Among 10 crystals of four elements, one with a minimum direct gap of 4.90 eV within 0.10 eV is sought. The calculations use PBEsol0 in the unnamed plane-wave code, one candidate at a time. Before these calculations, all structures were relaxed with PBE. The table gives the known mean atomic mass of every candidate.

```
candidate   structure  mean atomic mass (u)
Mg2ZnSe2S       I-4m2                    51
La2SiGeO7          Cm                    45
Li2NbVO6           R3                    25
Sr3ZrSn2O9      P-3m1                    49
HfGe2SnO8          Cm                    48
LaLu2BiO6       P-3m1                    79
CdCu2GeTe4        I-4                   103
Ca2ZrSnO6        I4/m                    39
Al4GaAs4P         R3m                    51
HfTiGe2O8          Cm                    42
```

Guiding the choice is a rule from earlier results for crystals of four elements: as mean atomic mass rises, minimum direct gap mostly falls. Starting with Ca2ZrSnO6, the calculation gives 6.38 eV. Too high. Next is Mg2ZnSe2S, whose mean atomic mass of 51 u is higher, with a result of 3.61 eV. From the last two results, a straight line points to a mean atomic mass of about 45 u. Closest to that is La2SiGeO7, with 45 u, which gives 6.58 eV. Joining the last two results by a straight line gives a mean atomic mass of about 48 u. HfGe2SnO8, with 48 u, is nearest among those left and yields 4.87 eV. This crystal is the one that was looked for, and the search ends here.